## Finding the biaxial strain in the (010) plane that gives Ga2O3 (C2/m) a chosen minimum direct gap

I looked for the biaxial strain in the (010) plane at which the minimum direct gap of Ga2O3 (C2/m) reaches 1.925 eV, within 0.007 eV, by calculating it with PBE in VASP. Only 0, +0.5, +1 and +1.5 % can be used as settings.

At +1.5 %, the first calculation yields 1.871 eV.

The value from the first run, taken at an end of the range, was too low. The settings left to try all lie on the same side of it. Of these, +1 % is next, with a result of 1.920 eV.

This falls within the tolerance, which ends the search after two runs.